# Finding the right pressure for a target minimum direct gap of TaSbO5 (I4mm)

At what pressure is the minimum direct gap of TaSbO5 (I4mm) equal to 1.93 eV, within 0.01 eV? We settle this with PBE calculations in VASP. Only the settings 0, 1.5, 3, 4.5 and 6 GPa can actually be computed here.

The first run, at 6 GPa, gives 1.99 eV.

We started at the edge of the range and landed too high. From here the search can only go one way, so we try 3 GPa. This gives 1.93 eV.

That meets the target, so we stop after two runs.